**Biaxial strain in the (010) plane needed for a chosen minimum direct gap in HfTiSi2O8 (Pmmm)**

We look for the biaxial strain in the (010) plane at which HfTiSi2O8 (Pmmm) has a minimum direct gap of 3.42 eV, within 0.01 eV. The runs use GLLB-SC in GPAW 26.7.0. Geometries were taken from an earlier relaxation with r2SCAN. We can only run the calculations at -4.5, -3, -1.5 and 0 %.

Starting at 0 % yields 3.52 eV. The first run used an end setting and gave a value that was too high. Only settings on one side remain. The next is -1.5 %, which gives 3.47 eV. A linear estimate from the last two runs points to about -3.0 %. We run the nearest setting, -3 %, and get 3.41 eV. This is within the tolerance, so the search ends.

The following table gives every run in sequence.

```
strain (%)  minimum direct gap (eV)
0                              3.52
-1.5                           3.47
-3                             3.41
```